The question is at which strain along [010] under uniaxial stress the density of Cu3Au3Sn2 (Amm2) reaches 12.48 g/cm³, within 0.01 g/cm³. I approached it with r2SCAN calculations in VASP. The available settings are limited to -4.5, -3, -1.5 and 0 %, so the answer has to be taken from among these.

At −4.5 %, the calculation gives 12.52 g/cm³. Because stretching a crystal usually lowers its density, and the current value is too high, the appropriate next step is −3 %. The run there gives 12.48 g/cm³. This meets the target within the tolerance. The search is complete after two runs.